**A target formation energy among crystals that contain nitrogen**

To find which of 11 crystals that contain nitrogen has a formation energy of −0.9210 eV/atom within 0.0300 eV/atom, we run revTPSS calculations in VASP, one candidate at a time.

The table below summarizes what earlier calculations give for the mean nearest-neighbour distance of each candidate.

| candidate | structure | mean nearest-neighbour distance (Å) |
|---|---|---|
| TiN | rock salt | 2.1197 |
| ScAlN2 | P3m1 | 1.9462 |
| ScAlGa2N4 | P-42m | 1.9482 |
| NbN | WC type | 2.2291 |
| HfTiCN | R3m | 2.1987 |
| YAlGaN3 | Imm2 | 2.0913 |
| Y2ScAlN4 | P-42m | 2.0618 |
| MgCN2 | R-3m | 1.4748 |
| TiTaCN | R3m | 2.1598 |
| HfSi5N8 | R-3m | 1.8448 |
| CdSiN2 | R-3m | 1.8045 |

Earlier work on crystals that contain nitrogen suggests a helpful rule for them: where the mean nearest-neighbour distance is larger, the formation energy is mostly lower. This guides the choice.

Our first calculation, for HfTiCN, yields −1.4748 eV/atom. Since the result is below the target, the next candidate should have a smaller mean nearest-neighbour distance. We pick ScAlGa2N4 (1.9482 Å), which gives −0.9268 eV/atom. This is the crystal we were looking for, so the search stops here.